Tuning the in-plane stress of ZnCd5Se3S3 (P3m1) by biaxial strain in the (0001) plane

The aim is to find the biaxial strain in the (0001) plane that brings the in-plane stress of ZnCd5Se3S3 (P3m1) to 0.8 GPa, to within 0.1 GPa. Calculations use PBE+D4 in CP2K. We can run at -1, -0.5, +0.5 and +1 % only.

Starting at -1 %, the calculation yields -0.8 GPa. It is known that more stretching needs more tensile stress. As the current value is too low, the search moves to -0.5 % and obtains -0.4 GPa. Next, a linear estimate: about +1.00 %. The nearest available setting is +1 %, and it gives 0.8 GPa. That is close enough to the target of 0.8 GPa, and the search stops here.